Using LDA in CP2K, I calculate the effective hole mass of 13 crystals of four elements one by one until one comes to 1.3 mₑ, within 0.1 mₑ. Earlier calculations give the band gap for each candidate, as listed here.

| candidate | structure | band gap (eV) |
|---|---|---|
| Y3AlInN5 | R3m | 0.89 |
| Mg3Cd3Se2S4 | P3m1 | 1.45 |
| Mg4TeSeS2 | P3m1 | 1.14 |
| ScAl2InO6 | P-3m1 | 2.97 |
| ScAlIn2N4 | Pm | 1.31 |
| MgCdTeSe | Pmm2 | 1.05 |
| Sc2AlGaN4 | Cm | 0.87 |
| MgGaInO4 | Imma | 2.13 |
| Cs2CdPbF6 | R-3m | 2.97 |
| ZnAl2SiAs4 | I-42m | 1.30 |
| Y2Sc4InN7 | Cm | 0.40 |
| CaLaScO4 | I4mm | 2.02 |
| Ga4SbAsP2 | I-4 | 0.70 |

To pick candidates, I rely on what earlier results show for crystals of four elements: those with a larger band gap mostly have a larger effective hole mass.

I begin the search with Ga4SbAsP2 and obtain 0.1 mₑ. Too low. The next candidate should have a larger band gap, so I pick Cs2CdPbF6 (2.97 eV), which gives 1.5 mₑ. The result is above the target. I therefore choose MgGaInO4, with a smaller band gap of 2.13 eV, and get 1.3 mₑ. This is the crystal I was after, which ends the search.